## The band gap of crystals that contain silver and the search for a given value

Among 9 crystals that contain silver, I looked for one with a band gap of 0.740 eV, within 0.030 eV, calculating the band gap with WC in GPAW for one candidate at a time. The crystal structures had been relaxed beforehand with PBEsol. The mean atomic mass is already known for every candidate and is listed below:

```
candidate          mean atomic mass (u)
Ni2AgSn (Heusler)                  86.0
Li3AgPCl (R3m)                     32.5
Ag5SbS4 (Cmc2_1)                   78.9
CoAg3 (Pmm2)                       95.6
Ag5BiS4 (Cmc2_1)                   87.7
Ag5PS4 (Cmc2_1)                    69.9
InAgSe2 (I-42d)                    95.2
Ag5AsS4 (Cmc2_1)                   74.3
Cu3Ag3Sn2 (Pm)                     94.0
```

For crystals that contain silver, earlier results indicate that the band gap is mostly smaller where the mean atomic mass is higher. The choice of candidates followed this.

I began with Ag5BiS4, whose band gap came out as 0.488 eV. The result being too low, the next candidate was Ag5SbS4, which has a lower mean atomic mass (78.9 u). It gave 0.645 eV. A straight line through the last two results puts the target at a mean atomic mass of about 73.6 u. Of the candidates left, Ag5AsS4 comes nearest, at 74.3 u, and it gave 0.713 eV. That result identifies the crystal I was looking for, and no further candidates were examined.